# Finding the pressure that gives Al3BN4 (P3m1) a set volume per atom

We want the pressure at which the volume per atom of Al3BN4 (P3m1) reaches 9.13 Å³, within 0.01 Å³. LDA calculations in VASP answer this. Our data set gives results at 0, 2, 4 and 6 GPa only.

The first run, at 6 GPa, gives 8.98 Å³. Our current result is too low. Because pressure lowers the volume per atom, we choose 2 GPa next. That run gives 9.13 Å³. We are within the tolerance now, and the search stops after two runs.